Finding a target formation energy among crystals that contain tantalum

We search 13 crystals that contain tantalum for a formation energy of -0.67 eV/atom, within 0.10 eV/atom. Each candidate is calculated in turn with AM05 in Quantum ESPRESSO 7.5. The following table lists the mean nearest-neighbour distance of the candidates. All values come from earlier calculations.

| candidate | structure | mean nearest-neighbour distance (Å) |
|---|---|---|
| ScTaO4 | I-4m2 | 1.9921 |
| TaBe2 | cubic Laves | 2.4227 |
| Ta3Au | Pm-3n | 2.6635 |
| K2TaNbO6 | P4/mmm | 2.1580 |
| Cs2TaNbO6 | P4/mmm | 2.2169 |
| KNaTaNbO6 | Pmmm | 2.1505 |
| YTaO4 | I-4m2 | 2.0137 |
| TaAlO4 | I-4m2 | 1.9411 |
| TaMoAsC | P3m1 | 2.3118 |
| Ta3Sb | Pm-3n | 2.6964 |
| TaMoCN | P3m1 | 2.1823 |
| TaNb3N4 | P-6m2 | 2.1889 |
| TaNbRu2 | P4/mmm | 2.6927 |

Earlier work on crystals that contain tantalum shows a trend. A larger mean nearest-neighbour distance mostly comes with a higher formation energy. The next candidate is chosen with this in mind. The search begins with ScTaO4, which gives a formation energy of -3.15 eV/atom. This is too low. So a crystal with a larger mean nearest-neighbour distance is next: TaBe2, with a mean nearest-neighbour distance of 2.4227 Å. It gives -0.19 eV/atom. A linear estimate from the last two results points to a mean nearest-neighbour distance near 2.3529 Å. The closest remaining candidate is TaMoAsC (2.3118 Å). Its result is -0.21 eV/atom. This lies above the target. We therefore try Cs2TaNbO6, whose mean nearest-neighbour distance is smaller, at 2.2169 Å. Its result is -2.29 eV/atom. No crystal was found. The window for the mean nearest-neighbour distance was 2.2169 Å to 2.3118 Å. This window follows from the data and from the rule behind the search. None of the untried candidates falls inside it. The closest result was -0.21 eV/atom, for TaMoAsC.